At which share of Ag replaced by Cu does the volume per atom of CoAg (WC type) come to 13.313 Å³, within 0.100 Å³? This is answered with LDA in GPAW. The available runs are limited to 0, 25, 50, 75 and 100 %.

Starting at 75 %, the value is 11.213 Å³. The result is too low, but one run cannot show which way to move. A second run at 50 % gives 11.919 Å³. By a linear estimate from the last two runs, the target lies at about 1 %. The next run is at 0 %, the closest setting. It gives 13.272 Å³. The result is close enough to the target. The search took three runs.